# Search among crystals of space group C2/m for a target longitudinal speed of sound

Which of 12 crystals of space group C2/m has a longitudinal speed of sound of 6.031 km/s, within 0.200 km/s? Longitudinal speed of sound is calculated for one candidate at a time with PET-OMat-S in UPET 0.3.1.

The table lists the mean nearest-neighbour distance of every candidate, taken from earlier calculations.

```
candidate,mean nearest-neighbour distance (Å)
Pb6Te3Se2S,3.118
NiPtRu2,2.617
NiCu2Pt,2.554
Al8Ge3C3,2.118
Pt4SiGe,2.477
Sc4AlGaN6,2.153
W3Mo5N8,2.171
Cr2PbAs2H2O10,1.632
CoNi4,2.469
YSc2AlN4,2.205
In2Ni3Sn2,2.618
TaNb3P4,2.496
```

Among crystals of space group C2/m, a larger mean nearest-neighbour distance has mostly gone with a lower longitudinal speed of sound in earlier results, and the search uses this. First calculated: W3Mo5N8, with a longitudinal speed of sound of 7.397 km/s. The value is too high. CoNi4, whose mean nearest-neighbour distance is larger at 2.469 Å, is calculated next and gives 6.029 km/s. Search complete: this crystal meets 6.031 km/s.